**A target ionisation energy among sheets that contain mercury**

Which of 12 sheets that contain mercury has an ionisation energy of 6.23 eV, within 0.05 eV? We calculate the ionisation energy candidate by candidate with PBE in GPAW.

The following table gives the mean nearest-neighbour distance of the candidates, as obtained in earlier calculations.

| candidate | mean nearest-neighbour distance (Å) |
|---|---|
| HgI2 | 3.07 |
| MgHgBr4 | 2.74 |
| ZnHgCl4 | 2.52 |
| HgSnCl4 | 2.76 |
| CaHgCl4 | 2.74 |
| CdHgBr4 | 2.83 |
| HgSnBr6 | 2.69 |
| MgCdHg2Br8 | 2.77 |
| Hg2SnBr6 | 2.87 |
| Hg2Br3Cl | 2.46 |
| Zn2CdHgCl8 | 2.53 |
| ZnHgI4 | 2.62 |

Among sheets that contain mercury, a larger mean nearest-neighbour distance has mostly gone together with a lower ionisation energy in earlier results, and the search makes use of this. For CaHgCl4, the first candidate, we obtain an ionisation energy of 7.78 eV. The result lies above the target. We move to a larger mean nearest-neighbour distance and choose Hg2SnBr6 (2.87 Å), which yields 6.46 eV. To lower the result, we pick HgI2, whose mean nearest-neighbour distance is larger at 3.07 Å. The calculation gives 6.24 eV. This crystal is the one the search looks for, and the search ends after three runs.